Among 14 crystals of space group P-1, a crystal is sought whose minimum direct gap is 1.702 eV, within 0.200 eV. Each candidate is calculated in turn with r2SCAN, using VASP 6.6.1. The structures used were those relaxed previously with PBEsol, a separate method.

The mean atomic mass is already known for each candidate and is listed below.

| candidate | mean atomic mass (u) |
|---|---|
| Ca2MgAs2H4O10 | 22.02 |
| CsSb2Se4 | 98.90 |
| Al2Fe3Si3 | 38.22 |
| Ca2MgP2H4O10 | 17.39 |
| NaMn3CrO8 | 28.29 |
| Ca2MgBi2H4O10 | 36.13 |
| Y6NiI10 | 109.48 |
| NaV4SbO12 | 30.03 |
| Ca2MgSb2H4O10 | 26.95 |
| VCdAsO6 | 37.14 |
| TaVCdO6 | 48.92 |
| VCdBiO6 | 52.04 |
| LaB2ClO4 | 32.50 |
| TaVO5 | 44.56 |

Within crystals of space group P-1, earlier data show that crystals with a higher mean atomic mass mostly have a smaller minimum direct gap. This is used to direct the search.

For the first candidate, Ca2MgBi2H4O10, the minimum direct gap is found to be 1.938 eV.

Since the result is too high, Al2Fe3Si3 is chosen next for its higher mean atomic mass of 38.22 u. The result is 0.412 eV.

Since the result is too low, VCdAsO6 is chosen next for its lower mean atomic mass of 37.14 u. The result is 1.767 eV.

This lies within the tolerance of the target, and the crystal is the one looked for. The search ends after three runs.